Biaxial strain in the (001) plane required for a target volume per atom of SiGe (Pmma)

Target: a volume per atom of 21.804 Å³ for SiGe (Pmma), within 0.020 Å³, set by biaxial strain in the (001) plane. Runs use PET-OMat-S in UPET 0.3.1. Calculations are available only at -1.5, -1, -0.5 and 0 %.

First run: 0 %, with 21.945 Å³. The value so far is too high. Since stretching a crystal usually gives it more volume, the next setting is −1 %, which gives 21.669 Å³.

The last two runs, joined by a straight line, reach the target at about −0.51 %. The run at −0.5 %, the nearest setting, yields 21.808 Å³. This meets the target within the tolerance, and no further runs are needed.

The runs are given below in the sequence in which they were performed.

\begin{tabular}{lr}
\hline
strain (\%) & volume per atom (Å³) \\
\hline
0 & 21.945 \\
-1 & 21.669 \\
-0.5 & 21.808 \\
\hline
\end{tabular}